We want to find the pressure at which NaBr (rock salt) has a volume per atom of 24.12 Å³, to within 0.20 Å³, using PBEsol calculations in Quantum ESPRESSO 7.5. Calculations are available only at the following settings: 0, 2, 4 and 6 GPa.

At 0 GPa, the first run gives 26.11 Å³.

With the result too high, we can rely on a simple physical fact: pressure lowers the volume per atom. The setting that this suggests next is 4 GPa, and it gives 22.82 Å³.

From a linear estimate based on the last two runs, the target should be reached near 2.4 GPa. The closest setting we can use is 2 GPa, and it yields 24.17 Å³.

The result lies within the tolerance of the target value, so no further runs are needed.